Biaxial strain in the (0001) plane and the minimum direct gap of Sc2AlInO6 (R3)

The task is to find the biaxial strain in the (0001) plane at which the minimum direct gap of Sc2AlInO6 (R3) reaches 4.79 eV, within 0.03 eV. r2SCAN calculations in VASP 6.6.1 provide the answer. The available runs cover -2, -1, 0, +1 and +2 % and no settings in between.

At 0 %, the first run yields 4.64 eV.

With the value too low and only one run done, we test +1 % to find the direction. It returns 4.46 eV.

The linear estimate from the last two runs puts the target near -0.8 %. We run the closest setting, -1 %, and get 4.77 eV.

That result meets the tolerance, and the search ends after three runs.